## Search for the biaxial strain in the (0001) plane that gives SrHfCO (R3m) a target density

The question is at which biaxial strain in the (0001) plane the density of SrHfCO (R3m) reaches 8.318 g/cm³, within 0.020 g/cm³. Calculations with PBE in GPAW answer it. Calculations can be performed at -2.4, -1.6, -0.8 and 0 % and at no other setting.

The first setting is -0.8 %. It yields 8.118 g/cm³. The last result was too low. It follows from physics that stretching a crystal usually lowers its density. The search accordingly proceeds to -1.6 %. The run gives 8.221 g/cm³.

A straight line through the last two runs reaches the target at about -2.35 %. The nearest available setting is -2.4 %. It gives 8.326 g/cm³. The condition is fulfilled. No further runs are needed.